I searched for the strain along the line at right angles to a shortest lattice vector under uniaxial stress at which the minimum optical phonon frequency of HfS2 (single layer) is 144.0 cm⁻¹, give or take 0.4 cm⁻¹, using PBEsol in VASP 6.6.1. Runs are possible at 0, +0.75, +1.5 and +3 % and at no setting in between.

I started at 0 %, which gave 152.5 cm⁻¹. After the first result came back too high at an end of the range, the search could only go one way. +0.75 % was next in line and returned 151.0 cm⁻¹. Right direction, not far enough. Going on to +3 % gave 143.9 cm⁻¹. This lands close enough to the target of 144.0 cm⁻¹, and the search ended after three runs. An interpolation between the runs places exactly 144.0 cm⁻¹ at about +2.968 %.

In case it helps, the table below has each of these runs, in the order they were made.

| strain (%) | min. optical phonon at Γ (cm⁻¹) |
|---|---|
| 0 | 152.5 |
| 0.75 | 151.0 |
| 3 | 143.9 |